Biaxial strain in the plane normal to [001] required for a target shortest interatomic distance in TiAl (P4/mmm)

We want to find the biaxial strain in the plane normal to [001] that brings the shortest interatomic distance of TiAl (P4/mmm) to 2.774 Å, within 0.002 Å. The shortest interatomic distance is calculated with PBEsol, using the unnamed code. Runs are possible at -2.76, -2.15, -1.06, -0.82 and 0 % and at no other setting.

Starting at 0 %, the calculation gives 2.797 Å.

With the result too high, the choice of the next setting follows from the fact that stretching a crystal usually moves its atoms apart. Running -1.06 % gives 2.768 Å.

The straight line through the last two points crosses the target at about -0.84 %. Running at -0.82 %, the closest available setting, gives 2.774 Å.

With this result inside the tolerance, the search for 2.774 Å is complete after three runs.